### Finding the biaxial strain in the (001) plane that gives Pb6SeS5 (C2/m) the wanted volume per atom

The task here is to find the biaxial strain in the (001) plane at which Pb6SeS5 (C2/m) has a volume per atom of 25.76 Å³, allowing 0.06 Å³ either way. The calculations use PBEsol in VASP. For this question, I am limited to -1.5, 0, +1.5 and +3 %.

The first run, at 0 %, gives 26.16 Å³.

My result is too high at this point. Since stretching a crystal usually gives it more volume, the next setting should be −1.5 %. It gives 25.74 Å³. The result is close enough to the target, so I end the search after two runs.